Target: a volume per atom of 7.2 Å³ for AlN (wurtzite), with a tolerance of 0.2 Å³. We vary the share of Al replaced by B and calculate each case with PBEsol in GPAW. The available runs are at 0, 16.7, 66.7, 83.3 and 100 % only.

At 83.3 % the result is 6.5 Å³.
That is too low. One run does not tell us which way to go, so we try 66.7 % next and get 7.2 Å³.
That is inside the tolerance. No further runs are needed.